# The share of Ga replaced by Al that gives MgGa4CdO8 (F-43m) a chosen mean nearest-neighbour distance

The search varies the share of Ga replaced by Al until the mean nearest-neighbour distance of MgGa4CdO8 (F-43m) matches 1.9724 Å within 0.0030 Å, using PBEsol in CP2K. Runs are possible at 0, 25, 50, 75 and 100 % only.

The first run, at 0 %, gives 2.0238 Å. The first result, from a setting at the end of the range, lies above the target. The remaining settings all lie on one side, and the search picks 50 % from them. This run returns 1.9659 Å. Since the results at 0 % and 50 % bracket the target, the search continues at 25 %, between the two. This gives 1.9819 Å. No available setting meets the target of 1.9724 Å. It lies between the results for the neighbouring settings 25 % and 50 %, neither of which comes close enough. The nearer one, 50 %, gives 1.9659 Å, and linear interpolation places the target near 40 %.

The following table gives all runs in the order in which they were made.

```
share replaced (%)  mean nearest-neighbour distance (Å)
0                                                2.0238
50                                               1.9659
25                                               1.9819
```